Among 11 crystals of three elements, we look for one with a maximum zone-centre phonon frequency without LO shift of 285.1 cm⁻¹, within 30.0 cm⁻¹, calculating the maximum zone-centre phonon frequency without LO shift with PET-MAD-S 1.6 in UPET for one candidate at a time. We start from the volume per atom values of the candidates, which earlier calculations have already provided.

| candidate | structure | volume per atom (Å³) |
|---|---|---|
| Lu2ScCd9 | P-3m1 | 22.237 |
| CaHgH3 | R3c | 14.048 |
| AlAgTe2 | R-3m | 24.917 |
| CdCuSi | P6_3/mmc | 17.009 |
| TiPt3Si4 | Pm | 15.215 |
| Hf4SiC3 | P6_3/mmc | 14.041 |
| Nb2AsP | Imm2 | 16.762 |
| Sr2AgPt | R3m | 35.148 |
| ScAl3N4 | Pmm2 | 11.374 |
| AuSn2Bi | P-3m1 | 27.477 |
| ZnSiN2 | P3m1 | 10.431 |

Among crystals of three elements, a larger volume per atom has mostly gone together with a lower maximum zone-centre phonon frequency without LO shift in earlier results. This trend guides which candidate we try next.

Calculating Sr2AgPt first, we find a maximum zone-centre phonon frequency without LO shift of 168.8 cm⁻¹.

The value lies below the target, so we move to AuSn2Bi, whose smaller volume per atom of 27.477 Å³ should help. It gives 130.0 cm⁻¹.

The result for AuSn2Bi moved away from the target, against the rule of thumb, so the volume per atom is not all that matters here. We continue the search. Since the value is too low, the next candidate should have a smaller volume per atom. We chose AlAgTe2, with 24.917 Å³, and found 278.5 cm⁻¹.

This is within the tolerance of the target value, so this crystal is the one we were looking for, found after three runs.